At which biaxial strain in the (001) plane does Li2PtF6 (P4_2/mnm) attain a mean nearest-neighbour distance of 1.9997 Å within 0.0004 Å? I address this question with PBE in SIESTA 5.4.2. Only the settings 0, +1, +2 and +3 % could be computed, so the answer has to be chosen from among them.

I begin at 0 %, where I find 1.9902 Å. At this point my result was too low. It is known that stretching a crystal usually moves its atoms apart, so the next setting I chose was +1 %, and it yielded 1.9944 Å.

From a linear estimate based on the last two runs, I expect the target near +2.3 %. I run the closest available setting, +2 %, and obtain 1.9987 Å. The last step helped but did not go far enough. A run further on, at +3 %, yields 1.9998 Å. This is close enough to 1.9997 Å to meet the tolerance, and I stopped there.